To find the biaxial strain in the (0001) plane that gives WTeSe (P-6m2) a volume per atom of 23.10 Å³ within 0.03 Å³, I ran a series of rev-vdW-DF2 calculations with VASP. I could run the calculations only at the following settings: -1, -0.5, 0, +0.5 and +1 %.

A first run at 0 % resulted in 22.92 Å³.

It is known that stretching a crystal usually gives it more volume. Because the current value was too low, this pointed to +0.5 % as the next setting, and the run there gave 23.10 Å³.

The result meets the target of 23.10 Å³ within the tolerance, which ended the search after two runs.